This search runs through 9 crystals with the rock-salt structure one at a time, calculating the effective electron mass with TASK in GPAW, until one gives 0.57 mₑ within 0.01 mₑ. Before these calculations, all structures had been relaxed with PBEsol.

Known values of the minimum direct gap, from previous calculations, for all candidates:

```
candidate  minimum direct gap (eV)
BaSe                          3.55
MgS                           6.54
CsF                           8.00
NaF                          10.35
PbS                           1.26
CaSe                          4.31
RbF                           9.42
SrS                           4.41
LiF                          12.90
```

Among crystals with the rock-salt structure, a larger minimum direct gap has mostly gone with a larger effective electron mass in earlier results. The search uses this as a guide.

For CaSe, the first candidate, the effective electron mass is 0.40 mₑ. Since the value is below the target, the search moves to a larger minimum direct gap. CsF, at 8.00 eV, yields 0.59 mₑ. A straight line through the last two results puts the target at a minimum direct gap of about 7.61 eV. Of the remaining candidates, MgS comes nearest (6.54 eV) and gives 0.40 mₑ. After three runs, the search stops without a result. The target was 0.57 mₑ. The results and the search rule place the minimum direct gap of the wanted crystal between 6.54 eV and 8.00 eV, and none of the remaining candidates has a minimum direct gap in this interval. The nearest value came from CsF, at 0.59 mₑ.